# Finding the strain along the line at right angles to a shortest lattice vector under uniaxial stress that gives ZrTiPTe2 (single layer) a chosen film height

This section describes a search: at which strain along the line at right angles to a shortest lattice vector under uniaxial stress does the film height of ZrTiPTe2 (single layer) come to 6.422 Å, within 0.005 Å? The calculations were done with PBEsol, using GPAW. For this question the available settings are 0, +1.2, +2.4 and +4.8 %. Intermediate values cannot be run.

We start at 0 % and obtain 6.456 Å.

Because the first run already sat at the end of the range and came out too high, every remaining setting lies on one side of it. We therefore continued with +1.2 % and obtained 6.432 Å.

The result moved toward the target without reaching it. Going further, to +4.8 %, gives 6.370 Å.

The target lies between the results at +1.2 % and +4.8 %, so we try +2.4 %, which lies between them. It gives 6.409 Å.

Neither +1.2 % nor +2.4 % gives a result within the tolerance, although the target of 6.422 Å lies between them and they are adjacent among the available settings. The closer of the two is +1.2 %, with 6.432 Å. Drawing a straight line between their results gives an estimate of about +1.7 % for the target.